## Which of the crystals of space group Cm that contain tin has the wanted maximum zone-centre phonon frequency without LO shift

There are 13 crystals of space group Cm that contain tin to choose from, and the goal is a maximum zone-centre phonon frequency without LO shift of 452.56 cm⁻¹ within 10.00 cm⁻¹. Candidates are calculated in turn with PET-OMAD-S in UPET 0.3.1.

The following list gives the mean atomic mass of each candidate, known in advance.

\begin{tabular}{lr}
\hline
candidate & mean atomic mass (u) \\
\hline
HfGeSn2P4 & 77 \\
SiSnPb & 118 \\
Ge11Sn & 76 \\
Ga2CdSnSb4 & 107 \\
Si3GeSn3 & 73 \\
Si5Ge3Sn4 & 69 \\
In2CdSnSb4 & 118 \\
GeSn3Pb3 & 150 \\
MgAl4SnN6 & 28 \\
Cu2HgSnTeSeS2 & 90 \\
Sn5Sb & 119 \\
SnPb4Te2Se3 & 144 \\
Si6Ge5Sn & 54 \\
\hline
\end{tabular}

For crystals of space group Cm that contain tin, earlier results link a higher mean atomic mass to a lower maximum zone-centre phonon frequency without LO shift in most cases. This is used to pick the next candidate.

1. I started with MgAl4SnN6 and got a maximum zone-centre phonon frequency without LO shift of 736.56 cm⁻¹.
2. To bring the value down, the next candidate has a higher mean atomic mass: Cu2HgSnTeSeS2 (90 u). The result is 292.86 cm⁻¹.
3. The straight line through the two most recent results crosses the target at a mean atomic mass of about 68 u. Si5Ge3Sn4, at 69 u, is the closest candidate left and gives 465.09 cm⁻¹.
4. Linearly, the last two results point to a mean atomic mass near 71 u. The next candidate is Si3GeSn3, whose mean atomic mass of 73 u is nearest, and it gives 452.91 cm⁻¹.

This is close enough to 452.56 cm⁻¹, and the search ends here after four runs.